The question is at which biaxial strain in the (001) plane the mean nearest-neighbour distance of Ba3Al2Si2 (Immm) comes to 2.918 Å, within 0.002 Å. It was answered by calculations with PBEsol using GPAW 26.7.0. Calculations can be performed only at the following settings: -1, -0.5, 0, +0.5 and +1 %.

The search was begun at 0 %, where 2.938 Å was obtained. The result up to this point was too high. This, together with the fact that stretching a crystal usually moves its atoms apart, led to -0.5 % being calculated next, and 2.928 Å was obtained. By a linear estimate, the target is reached at about -1.00 %. The run at the nearest setting, -1 %, yielded 2.918 Å. The value agrees with the target of 2.918 Å within the tolerance, and the search was therefore stopped after three runs.